Of 13 crystals of space group Fm-3m that contain fluorine, one was sought with a band gap of 12.131 eV, within 0.300 eV. The band gap was calculated candidate by candidate, using mBJ in VASP. The crystal structures had been relaxed with r2SCAN before these calculations. Listed below is the mean atomic mass of each candidate, known in advance.

```
candidate  mean atomic mass (u)
Cs2AgBiF6                 69.67
Rb2NaAlF6                 33.49
K2NiF6                    27.88
CsIn2MoF6                 57.25
Rb2KAsF6                  39.89
Cs2RbBiF6                 67.43
Rb2KInF6                  43.88
KIn2MoF6                  47.87
K2SiF6                    24.47
Rb2AgBiF6                 60.18
K2SnF6                    34.54
Rb2KAlF6                  35.10
Cs2NaAlF6                 42.98
```

Among crystals of space group Fm-3m that contain fluorine, a higher mean atomic mass had mostly gone with a smaller band gap in earlier results. The search was steered by this.

The first crystal calculated was Cs2NaAlF6, with a result of 10.342 eV. To bring the value up toward the target, a lower mean atomic mass was tried: Rb2KAlF6, at 35.10 u, which gave 10.460 eV. Since the value was too low, the next candidate needed a lower mean atomic mass. K2NiF6, at 27.88 u, was run and gave 4.114 eV. The run on K2NiF6 did not follow the rule of thumb and took the result away from the target. Other factors besides the mean atomic mass were at work. The search went on. Since the value was too low, the next candidate needed a lower mean atomic mass. K2SiF6, at 24.47 u, was run and gave 11.979 eV. That matched the target of 12.131 eV within the tolerance, and the search among crystals stopped here.